## The minimum direct gap of ZnCdCl4 (single layer) as a function of biaxial strain in its plane

The question considered here is the biaxial strain in its plane at which ZnCdCl4 (single layer) attains a minimum direct gap of 5.10 eV, with a tolerance of 0.01 eV. Calculations with HSE06@PBE, carried out in GPAW 26.7.0, are used to answer it. Prior to these calculations, the structures had been relaxed with PBE. Calculations are available only at 0, +1.2, +2.4 and +3.6 %.

Starting at 0 %, the calculation gives 5.34 eV. A value that is too high at the very edge of the range leaves only one direction open. Accordingly, +2.4 % is tried next, with a result of 5.19 eV. The last two results, joined by a straight line, point to about +3.8 %. The nearest available setting is used, at +3.6 %, and gives 5.10 eV. With this result inside the tolerance, the search is complete after three runs.